Suppose we need the mean nearest-neighbour distance of VSbTe2Se2 (P2/m) to be 2.5886 Å, within 0.0007 Å. We find the biaxial strain in the (100) plane that achieves this by calculating with PBEsol in VASP at one setting after another. The calculations can only be run at the following settings: -1, 0, +1 and +2 %.

To start, we try 0 %, which gives 2.5938 Å.

The result so far is too high. Since stretching a crystal usually moves its atoms apart, the next setting should lie on the side that corrects this, so we ran -1 %, which gave 2.5889 Å.

The value is within the tolerance, which completes the search after two runs.